# Which of the crystals of three elements has the wanted transverse speed of sound

Which of 12 crystals of three elements has a transverse speed of sound of 3.054 km/s, within 0.090 km/s? We answer this by calculating the transverse speed of sound with PET-OMAD-S in UPET 0.3.1, one candidate after the other.

Earlier calculations have already provided the volume per atom of these candidates. They are listed here.

| candidate | structure | volume per atom (Å³) |
|---|---|---|
| GaPt6Sb | P4/mmm | 15.5 |
| Nb6AuPt | Pm-3 | 17.1 |
| Zr2Nb4C3 | P-3m1 | 14.7 |
| K5Na3S4 | P-43m | 29.4 |
| HgPb3F8 | Pm-3m | 16.3 |
| LiOsO3 | R3c | 9.7 |
| TaW2Mo | P4/mmm | 16.0 |
| AgInTe2 | R-3m | 26.1 |
| ScGa5N6 | Cm | 11.8 |
| BaCaSi4 | P2/m | 22.8 |
| Zr2Ti3N5 | C2/m | 10.3 |
| ZrWN | P4/nmm | 14.0 |

The search is guided by a trend seen in earlier results for crystals of three elements. Those with a larger volume per atom mostly have a lower transverse speed of sound.

1. The search begins with Zr2Ti3N5, whose transverse speed of sound is 4.659 km/s.
2. That is too high, so the next candidate has a larger volume per atom: BaCaSi4, with 22.8 Å³. It gives 3.111 km/s.

Its result is within the tolerance, so the search stops here with this crystal as the answer.